For TiAl2 (Cmmm), at which biaxial strain in the (001) plane does the in-plane stress come to 3.165 GPa within 0.300 GPa? This is settled by PBE calculations in SIESTA. Runs can only be done at -1.5, -0.75, +0.75 and +1.5 %. Nothing in between is available.

We begin at -0.75 %, which gives -1.675 GPa. Because more stretching needs more tensile stress, and the current value is too low, +0.75 % is the setting to try next. It gives 1.579 GPa. By a linear estimate the target sits at about +1.48 %, so the next run is at the nearest available setting, +1.5 %. Result: 2.998 GPa. This meets the target of 3.165 GPa to within the tolerance, and the search ends.